The aim is to identify which of 11 crystals that contain indium has an effective hole mass of 0.32 mₑ, within 0.01 mₑ. The effective hole mass is calculated for one candidate at a time with PBE+D4 in CP2K 2026.2. Earlier calculations provide the minimum direct gap for every candidate, as shown below.

| candidate | structure | minimum direct gap (eV) |
|---|---|---|
| In5AsP4 | I-4m2 | 0.3 |
| NaCaIn3P4 | P-43m | 0.6 |
| AlGa2In3P6 | P31m | 1.0 |
| Al3GaInP5 | Imm2 | 1.5 |
| NaSrIn3P4 | P-43m | 0.3 |
| InSbSe3 | R3m | 0.5 |
| GaInSe2 | P6_3mc | 0.4 |
| In2SeS | P-3m1 | 0.5 |
| InP | wurtzite | 0.6 |
| Al3InSb2As2 | Amm2 | 0.4 |
| Al2InSb2As | P3m1 | 0.3 |

Among crystals that contain indium, a larger minimum direct gap has mostly been found together with a larger effective hole mass in earlier results, and the search is guided accordingly.

In5AsP4 was calculated first and yielded 0.08 mₑ. Being below the target, the result points to a larger minimum direct gap. For Al3GaInP5 (minimum direct gap 1.5 eV), the calculation gave 0.32 mₑ. The result lies within the tolerance, and the crystal is taken as the one that was looked for.